I search 8 crystals of space group Pnma for a maximum zone-centre phonon frequency without LO shift of 312.42 cm⁻¹, within 10.00 cm⁻¹, calculating each candidate in turn with PET-OMat-S+D3(BJ) in UPET.

The table gives the volume per atom of each candidate, taken from earlier calculations.

```
candidate,volume per atom (Å³)
SbSBr,26.12
CaMgSi,21.84
BaI2,41.65
Li3NbO4,11.46
BaCl2,29.45
Rb3LiGe4,31.20
Sb2S3,23.38
Sb2Se3,26.41
```

Earlier results for crystals of space group Pnma show that those with a larger volume per atom mostly have a smaller value of maximum zone-centre phonon frequency without LO shift. I use this to choose the next candidate.

1. My first run is for BaCl2, and the result is 203.68 cm⁻¹.
2. Below the target. A crystal with a smaller volume per atom comes next, SbSBr with 26.12 Å³, giving 314.69 cm⁻¹.

With this crystal the search is complete after two runs.